The strain along [0001] under uniaxial stress is varied until the calculated density of ScAl3O6 (R3) comes within 0.004 g/cm³ of 3.960 g/cm³. All runs use PBEsol in the unnamed code. Calculations can be carried out only at the following settings: 0, +1.2, +2.4 and +3.6 %.

Starting at 0 %, the calculation gives 3.992 g/cm³.
At this stage the result was too high. It is known that stretching a crystal usually lowers its density. Accordingly, the search moved to +1.2 %, where the calculated value was 3.963 g/cm³.
This result lies within the tolerance, and the search ended.